Which of 13 crystals that contain scandium has a band gap of 1.8 eV, within 0.2 eV? To answer this, we run AM05 calculations in SIESTA, one candidate at a time. The following table shows the mean nearest-neighbour distance of the candidates, which earlier calculations provide.

| candidate | mean nearest-neighbour distance (Å) |
|---|---|
| ScBr3 (ReO3 type) | 2.628 |
| LaY2ScO6 (R3) | 2.169 |
| ScSb (P6_3/mmc) | 2.873 |
| LaScN2 (P4/mmm) | 2.467 |
| Sc2Se3 (R-3c) | 2.668 |
| ScPO4 (I4_1/amd) | 1.652 |
| ScGaIn4N6 (P3) | 2.067 |
| ScF3 (ReO3 type) | 2.018 |
| ScInCdO4 (R3m) | 2.117 |
| ScPt (CsCl type) | 2.822 |
| La5ScO9 (P3m1) | 2.342 |
| YSc2N3 (I4/mmm) | 2.214 |
| ScCl3 (ReO3 type) | 2.472 |

To choose the next candidate, I rely on earlier results for crystals that contain scandium: those with a larger mean nearest-neighbour distance mostly have a smaller band gap.

The search opens with ScF3, which gives 6.1 eV.

Since the last value is too high, the next candidate is ScPt, with a larger mean nearest-neighbour distance of 2.822 Å. We obtain 0.0 eV.

A linear estimate from the last two results points to a mean nearest-neighbour distance of about 2.585 Å. ScBr3 comes closest among those left, with 2.628 Å, and gives 1.8 eV.

That is close enough to 1.8 eV, and the search ends with this crystal.